Calculations at the PBEsol level in VASP 6.6.1 were used to locate the strain along [100] under uniaxial stress at which NiWMo2 (Cmm2) attains a transverse strain of 0.650 %, to within 0.060 %. Runs can be carried out only at -1.6, -0.8, +0.8 and +1.6 %, with no intermediate settings.

At +0.8 %, the initial run returns -0.320 %.

So far the value is too low. It is known that a crystal that is stretched in one direction usually shrinks across it, and the search therefore continues with -1.6 %, for which we obtain 0.645 %. This agrees with the target of 0.650 % within the tolerance, and the search therefore ends here.